Searching films that contain boron for a crystal with a given electron affinity

For 9 films that contain boron, the electron affinity is calculated with r2SCAN in GPAW 26.7.0, candidate by candidate, until one reaches 3.716 eV within 0.070 eV.

Values of the band gap, known from earlier calculations, are available for every candidate:

| candidate | crystal structure | film | band gap (eV) |
|---|---|---|---|
| TlBS3(010) | P2_1/c | 11.8 Å | 2.217 |
| Zn2AgBO4(100) | I-42m | 11.8 Å | 1.059 |
| AlBN2(11-20) | P3m1 | 4.3 Å | 2.450 |
| Al2In2BP5(010) | Cm | 3.8 Å | 2.114 |
| AlGaBAs3(11-20) | P3m1 | 9.6 Å | 0.888 |
| NaBF4(100) | Cmcm | 3.4 Å | 8.689 |
| InBP2(11-20) | R3m | 5.4 Å | 0.237 |
| RbBSe3(001) | P2_1/c | 11.9 Å | 1.883 |
| Al2InBP4(11-20) | P3m1 | 3.8 Å | 1.557 |

In films that contain boron, the electron affinity is mostly smaller when the band gap is larger, as earlier results show. The search uses this trend to pick candidates.

The first candidate is InBP2(11-20), with an electron affinity of 4.064 eV. With the value too high, AlGaBAs3(11-20) follows, with a larger band gap of 0.888 eV. It yields 4.337 eV. Contrary to the rule of thumb, AlGaBAs3(11-20) lies further from the target, which shows that band gap alone does not decide. The search goes on. With the value too high, TlBS3(010) follows, with a larger band gap of 2.217 eV. It yields 2.736 eV. The last two results define a straight line that meets the target at a band gap of about 1.403 eV. The nearest remaining candidate, Al2InBP4(11-20) at 1.557 eV, yields 3.768 eV. This crystal meets the target of 3.716 eV, found after four runs.